# A search among sheets that contain bismuth for a crystal with a given electron affinity

This protocol describes a search through 9 sheets that contain bismuth for an electron affinity of 4.184 eV, within 0.040 eV. The candidates are calculated one by one with GPAW 26.7.0 at the PBE0@PBE level. Before these calculations, all structures were relaxed with PBE+D3(BJ). Previous calculations provide the band gap of all candidates, and we summarise them in the table that follows.

```
candidate                    form  band gap (eV)
LiBiBr2Cl2           single layer           4.60
Bi2Te2Se                 2 layers           1.21
Bi2TeSe2     parallel, Se over Se           1.99
BiSb3Te4Se2          single layer           1.60
Bi4Se3S3             single layer           2.18
BiSbI6               single layer           3.61
BiSbBr6              single layer           4.01
BiSbTeSe2            single layer           1.99
Bi2Te2S                  2 layers           1.34
```

Earlier results for sheets that contain bismuth show that those with a larger band gap mostly have a smaller electron affinity. This guides the choice of the next candidate.

Run 1: BiSbI6, which gives 3.380 eV. That is too low, so a crystal with a smaller band gap is next: BiSb3Te4Se2, with a band gap of 1.60 eV. It gives 3.869 eV. We are below the target and go to a smaller band gap: the calculation for Bi2Te2Se, with a band gap of 1.21 eV, yields 4.261 eV. A straight line through the last two results puts the target at a band gap of about 1.29 eV. Of the remaining candidates, Bi2Te2S (1.34 eV) comes nearest. It gives 4.190 eV. The search is complete: this is the crystal we were after, found after four runs.